**Screening crystals that contain chlorine for a specified effective electron mass**

Among 8 crystals that contain chlorine, one with an effective electron mass of 0.206 mₑ, within 0.020 mₑ, was to be found. Candidates were calculated one at a time with PBE in GPAW 26.7.0. The crystal structures had been relaxed with PBEsol before these calculations were made.

From earlier calculations, the following values of band gap are available for the candidates:

| candidate | structure | band gap (eV) |
|---|---|---|
| MnIn2CdCl6 | R3 | 1.82 |
| Li5AgCl6 | P-3m1 | 3.33 |
| Ca2SbCl | P3m1 | 1.46 |
| Rb2Sn2BrCl5 | Cmmm | 0.66 |
| Au4Br3Cl | Imm2 | 1.93 |
| Cs2Sn2Br3Cl3 | P4mm | 0.76 |
| RbBa2PCl2 | P-6m2 | 1.37 |
| Rb2Ge2Br3Cl3 | P-4m2 | 0.42 |

For crystals that contain chlorine, a larger band gap has been found in earlier results to go mostly with a larger effective electron mass. The choice was guided by this. First, MnIn2CdCl6 was calculated, with a result of 1.444 mₑ. The result exceeded the target, and Rb2Sn2BrCl5, whose band gap was 0.66 eV, was chosen for its smaller band gap. It gave 0.206 mₑ. This agrees with the target of 0.206 mₑ within the tolerance, and the search was concluded with this crystal. In total, two runs were made.